# Finding a crystal with a given mean nearest-neighbour distance among crystals of three elements

Which of 11 crystals of three elements has a mean nearest-neighbour distance of 1.98 Å, within 0.03 Å? We calculated the mean nearest-neighbour distance one candidate at a time with r2SCAN in the unnamed code.

For each candidate the mean atomic mass was known beforehand, as the table shows.

| candidate | mean atomic mass (u) |
|---|---|
| Al2In3As5 (I-4m2) | 77.3 |
| VMo7C4 (P3m1) | 64.2 |
| MgHg7O8 (P3m1) | 97.3 |
| TaCo6Mo (P-6m2) | 78.8 |
| Ga5CuSe8 (F-43m) | 74.6 |
| LaAl2As2 (P-3m1) | 68.5 |
| TiTaN2 (Cm) | 64.2 |
| In8Ag3Au (Pm-3m) | 119.9 |
| Sr2MgPd2 (C2/c) | 82.5 |
| Al2PbO4 (Ama2) | 46.5 |
| InCuSn (Amm2) | 99.0 |

Among crystals of three elements, a higher mean atomic mass has mostly gone with a larger mean nearest-neighbour distance in earlier results, and this guides which candidate to try.

1. Starting with MgHg7O8, we obtain 2.14 Å.
2. The result exceeds the target, so the next choice was Sr2MgPd2, with its lower mean atomic mass of 82.5 u. It gives 2.92 Å.
3. The outcome for Sr2MgPd2 runs against the rule of thumb, showing that the mean atomic mass does not account for everything. The search continued. Since the result is too high, we chose Al2PbO4, whose mean atomic mass is lower at 46.5 u, and obtained 1.83 Å.
4. The value is below the target, and the next candidate therefore has a higher mean atomic mass. For TiTaN2, with 64.2 u, the result is 1.99 Å.

This is within the tolerance, so the crystal sought has been found after four runs.